**A crystal with the wanted effective electron mass among crystals of space group Amm2**

Using VASP with LDA, I went through 10 crystals of space group Amm2 one at a time to find one with an effective electron mass of 0.51 mₑ, within 0.02 mₑ. The crystal structures were relaxed with PBEsol beforehand. From earlier calculations, the band gap of each candidate is already known:

| candidate | band gap (eV) |
|---|---|
| BaZr2PbO6 | 3.366 |
| BaCaZr2O6 | 3.305 |
| ZnCdGe4O10 | 0.993 |
| Zr2HfSiO8 | 3.404 |
| Ba2SrTi3O9 | 2.000 |
| ZrHfSi2O8 | 2.789 |
| ZrHfGe2O8 | 1.020 |
| La2YScO6 | 3.233 |
| TaSbO5 | 1.171 |
| BaSrZr2O6 | 3.183 |

Past results on crystals of space group Amm2 point one way. A larger band gap usually comes with a larger effective electron mass, and that helps decide what to try.

First candidate: BaZr2PbO6. Its effective electron mass comes out at 0.61 mₑ.

Too high. Going to a smaller band gap, I picked ZrHfSi2O8 (2.789 eV), which gives 0.40 mₑ.

A straight line through the last two results puts the target at a band gap of about 3.091 eV. Among the remaining candidates, BaSrZr2O6 comes nearest, at 3.183 eV. It gives 0.51 mₑ.

That is the one. Finished after three runs.